For Si2GeN4 (R3m), the strain along [1-100] under uniaxial stress is varied until the volume per atom equals 9.349 Å³ within 0.010 Å³. Each run is a GFN1-xTB calculation in tblite 0.8.0. Runs are available only at the following settings: -2.4, -1.2, 0, +1.2 and +2.4 %.

The first run, at −1.2 %, gives 9.379 Å³. Stretching a crystal usually gives it more volume. With the value too high, this points to −2.4 % as the next setting. Result: 9.309 Å³. The results for the adjacent settings −2.4 % and −1.2 % enclose 9.349 Å³, yet each lies outside the tolerance. The closest result belongs to −1.2 % and amounts to 9.379 Å³. Joining the two results by a straight line gives an estimate of about −1.7 % for the target.